This search covers 11 crystals of space group R-3m. The target is a longitudinal speed of sound of 6.830 km/s, within 0.200 km/s. We run r2SCAN in the unnamed code for one candidate at a time.

Earlier calculations give the volume per atom of each candidate. The table lists them.

| candidate | volume per atom (Å³) |
|---|---|
| ZrAlC2 | 11.505 |
| Ti2CO | 9.989 |
| Ge2SeS3 | 20.483 |
| ZrTaC2 | 11.985 |
| Ta2Re3 | 15.906 |
| CsCd4P3 | 26.315 |
| NaAsSe2 | 23.049 |
| Ta2VB6 | 8.742 |
| Ti2AsC | 13.396 |
| AlIn | 21.317 |
| SrNiBr6 | 30.480 |

This rule holds for crystals of space group R-3m in earlier results: if the volume per atom is larger, the longitudinal speed of sound is mostly lower. It guides the search. The search begins with NaAsSe2, which gives 4.293 km/s. The result is too low, so we go to a smaller volume per atom. The next candidate is Ta2Re3 (volume per atom 15.906 Å³). We get 5.197 km/s. Too low. We move to a smaller volume per atom and choose Ti2CO, whose volume per atom is 9.989 Å³. The result is 9.174 km/s. From the last two points, a straight line suggests a volume per atom near 13.476 Å³. We take Ti2AsC, which has 13.396 Å³. The result is 7.199 km/s. Result of the search: none. The wanted crystal should have a volume per atom above 13.396 Å³ and below 15.906 Å³. This follows from the search rule and the results so far. But no candidate we have not yet tried is in that range. The closest we got was 7.199 km/s, for Ti2AsC.